The following runs, performed with PBEsol in VASP, seek the biaxial strain in the (001) plane that brings the volume per atom of TiV3O8 (Cm) to 11.136 Å³, with a tolerance of 0.020 Å³. Calculations are available only at the following settings: -3.6, -2.4, -1.2 and 0 %.

The first run, at 0 %, gives 11.265 Å³. So far the result is too high. It is known that stretching a crystal usually gives it more volume. The search therefore moves to -2.4 %, which yields 11.022 Å³. A linear estimate based on the last two results places the target near -1.3 %. The closest setting that can be used is -1.2 %, and it yields 11.129 Å³. The deviation from the target is within the tolerance, and the search stops here.